Here we go through 11 crystals that contain iridium, calculating the volume per atom of one at a time with PBE in VASP, until one reaches 14.23 Å³ within 0.20 Å³.

The known mean atomic mass of each candidate is given in the following table.

```
candidate      structure  mean atomic mass (u)
IrSO                Cmmm                    80
Co2IrRuSi8           R3m                    53
NiIr2RuSi8            Cm                    64
NiIr2Sn2        I4_1/amd                   136
PtIrWMo             Pmm2                   167
Ag3Ir         Cu3Au type                   129
Ni3IrSi2           P-3m1                    71
Cs2IrI3Cl3           R3m                   105
IrO2                Pa-3                    75
Ni3IrSi4              Pm                    60
Ir2P        antifluorite                   138
```

Earlier work on crystals that contain iridium shows that their volumes per atom mostly grow with their mean atomic masses, so the mean atomic mass of a candidate is a fair guide to its volume per atom.

Our first choice is PtIrWMo, with a result of 15.24 Å³.

Since the value is too high, we move to Ir2P, which has a lower mean atomic mass (138 u). The result is 14.56 Å³.

A straight line through the last two points reaches the target at a mean atomic mass near 124 u. The best match left is Ag3Ir, with a mean atomic mass of 129 u, which gives 16.76 Å³.

The result for Ag3Ir moved away from the target, against the rule of thumb. So the mean atomic mass is not all that counts. We continue the search. We need a lower value, so we choose Cs2IrI3Cl3 with its lower mean atomic mass of 105 u. It gives 39.62 Å³.

This goes against the rule of thumb, since Cs2IrI3Cl3 moved away from the target. The mean atomic mass is clearly not the only factor, and the search goes on. We need a lower value, so we choose Co2IrRuSi8 with its lower mean atomic mass of 53 u. It gives 14.08 Å³.

This crystal meets the target of 14.23 Å³, so the search stops after five runs.